Tuning the transverse strain of HfB2 (P6/mmm) by strain along [0001] under uniaxial stress

Calculations with PET-OMat-S, performed in UPET 0.3.1, are used to determine the strain along [0001] under uniaxial stress at which HfB2 (P6/mmm) attains a transverse strain of 0.68 %, within 0.06 %. The admissible settings for a run are limited to -3, -1.5, +1.5 and +3 %.

The search begins at -1.5 %, where the result is 0.33 %.

At this stage the result was too low. It is known that a crystal that is stretched in one direction usually shrinks across it. Accordingly, the search moved to -3 %, where the calculated value was 0.67 %.

As this is within the tolerance of the target value, no further runs were made. The search required two runs.